A search was made among 15 crystals of space group C2/m for a net spin moment per atom of 0.479 μB, within 0.060 μB, with each candidate calculated in turn using r2SCAN in VASP 6.6.1. The crystal structures had been relaxed beforehand with PBEsol.

Earlier calculations had already provided the density of states near the Fermi level for each candidate, as shown below.

| candidate | DOS within 0.2 eV of the Fermi level (states/eV per atom) |
|---|---|
| MnCr2Te4 | 0.303 |
| Ta4Cr2N3 | 0.493 |
| Co5Ir | 0.897 |
| CoCuAu2 | 0.484 |
| Mn2Fe3 | 0.963 |
| Cr3Se4 | 0.243 |
| Fe3Ni2Pd | 0.694 |
| V3S4 | 0.284 |
| FeCo3Si2 | 0.497 |
| CoNi2Cu | 0.854 |
| AlFeBi2O6 | 0.252 |
| VBiTe4 | 0.734 |
| CoCu | 0.587 |
| RuSnPb2O6 | 0.332 |
| Fe2Ni5 | 0.885 |

Among crystals of space group C2/m, a higher density of states near the Fermi level had been found mostly to go with a larger net spin moment per atom in earlier results. The search made use of this trend.

1. AlFeBi2O6 was calculated first, and its net spin moment per atom was found to be 0.249 μB.
2. The value lay below the target, so the search moved to a higher density of states near the Fermi level. For RuSnPb2O6, with 0.332 states/eV per atom, the calculation gave 0.200 μB.
3. Against the expected tendency, RuSnPb2O6 gave a value further from the target, so the density of states near the Fermi level could not account for everything. Being too low, the result led to the choice of CoCuAu2, a crystal with a higher density of states near the Fermi level of 0.484 states/eV per atom, which yielded 0.497 μB.

The value agreed with the target of 0.479 μB, so this crystal was taken as the one sought.